Finding the thickness of a film with (0001) faces at which AlGaO3 (R-3) reaches a set band gap

The task is to find the thickness of a film with (0001) faces at which AlGaO3 (R-3) has a band gap of 2.86 eV, within 0.05 eV. The runs use PBEsol in VASP 6.6.1. Only the following settings are available: 4.4, 8.8, 13.3 and 17.7 Å.

The first run, at 17.7 Å, gives 3.78 eV.

Result of the first run: too high, at an extreme setting. That leaves the settings on one side only. Next: 8.8 Å, which gives 3.70 eV.

Since the last step helped but fell short, 4.4 Å comes next. It gives 2.83 eV.

Result: 4.4 Å, where the value is 2.83 eV. It took three runs to get there.